At which biaxial strain in the (0001) plane does the mean nearest-neighbour distance of Cd3Se2S (R3) reach 2.5859 Å, within 0.0010 Å? This is determined by calculations with Stillinger-Weber in LAMMPS 22 Jul 2025. Calculations can be carried out at 0, +1, +2 and +3 % and at no other settings.

A first run at +2 % gives 2.5810 Å. The value so far is too low. Since stretching a crystal usually moves its atoms apart, the next setting was taken on the side this indicates: +3 %, which gave 2.5857 Å. The value is within the tolerance, and the search was stopped here, after two runs.